### Band gap among crystals of space group I-4

The task is to find, among 11 crystals of space group I-4, one with a band gap of 0.883 eV, within 0.090 eV. Candidates are calculated one by one with PBEsol in FLEUR. Before these calculations, the structures were relaxed with r2SCAN.

Known beforehand: the mean atomic mass of every candidate.

```json
[
  {"candidate": "AlGaCu2S4", "mean atomic mass (u)": 44},
  {"candidate": "AlGaTe5", "mean atomic mass (u)": 105},
  {"candidate": "Al2CdTe4", "mean atomic mass (u)": 97},
  {"candidate": "SiSnPb2Sb4", "mean atomic mass (u)": 131},
  {"candidate": "Ba2SiGeN4", "mean atomic mass (u)": 54},
  {"candidate": "CdCuAgSiS4", "mean atomic mass (u)": 55},
  {"candidate": "ZnBeGe2N4", "mean atomic mass (u)": 34},
  {"candidate": "Hg5Te4Se", "mean atomic mass (u)": 159},
  {"candidate": "InTlAg2S4", "mean atomic mass (u)": 83},
  {"candidate": "BeCdGe2As4", "mean atomic mass (u)": 71},
  {"candidate": "MgZnAlCuTe4", "mean atomic mass (u)": 86}
]
```

Earlier data on crystals of space group I-4 help here. Those with a higher mean atomic mass tend to have a smaller band gap. So the mean atomic mass points to the next candidate. First candidate: InTlAg2S4, giving 0.000 eV. The value falls short. The choice moves to a lower mean atomic mass: AlGaCu2S4, at 44 u. It gives 1.207 eV. Draw a straight line through the last two results. The target falls at a mean atomic mass of roughly 54 u. Next: Ba2SiGeN4, with 54 u. It gives 2.320 eV. The result for Ba2SiGeN4 moved away from the target. This goes against the rule of thumb. So the mean atomic mass is not all that counts. The search goes on. Since the result is too high, the next candidate has a higher mean atomic mass. This is BeCdGe2As4, with 71 u. Its result: 0.325 eV. Linear estimate from the last two results: a mean atomic mass of about 66 u. The nearest remaining candidate is CdCuAgSiS4 (55 u). Result: 0.828 eV. The result is within the tolerance. The search ends with this crystal.